This search runs through 14 crystals of three elements one by one. It stops at an effective hole mass of 1.82 mₑ, within 0.10 mₑ. All calculations use PBEsol in the unnamed plane-wave code.

Each candidate has a band gap from earlier calculations. These are listed below.

\begin{tabular}{lrr}
\hline
candidate & structure & band gap (eV) \\
\hline
BiVO4 & P4/nbm & 1.332 \\
Li4AgF5 & I4/mmm & 0.377 \\
Li3PS4 & I-42m & 2.789 \\
BaPdO3 & P6\_3/mmc & 1.378 \\
Mg2ZrO4 & I-42d & 3.616 \\
Zn4BeSe5 & I-4 & 1.724 \\
InAlN2 & P-3m1 & 1.103 \\
Si7GeC8 & Pm & 1.903 \\
Si8SnC3 & Cm & 0.319 \\
ZrHf3O8 & P2/m & 3.772 \\
Zn3Te2Se & I-4m2 & 1.026 \\
GaPO4 & C222\_1 & 4.558 \\
ScAuO2 & R-3m & 1.794 \\
Ba3MoO6 & C2/m & 1.974 \\
\hline
\end{tabular}

For crystals of three elements, band gap and effective hole mass tend to rise together. Earlier results show a larger band gap mostly paired with a larger effective hole mass. This steers the choice.

1. The first candidate is BiVO4. Its effective hole mass comes out at 0.43 mₑ.
2. The result falls short of the target. So the search moves to a larger band gap, picking Li3PS4 (2.789 eV). The result is 1.28 mₑ.
3. A straight line through the last two results points to a band gap of roughly 3.715 eV. Among those left, ZrHf3O8 is nearest with 3.772 eV. Its result is 2.05 mₑ.
4. A straight line through the last two results puts the target at a band gap of about 3.478 eV. Of the remaining candidates, Mg2ZrO4 comes nearest, at 3.616 eV. It gives 1.72 mₑ.

This is the crystal sought. The search ends.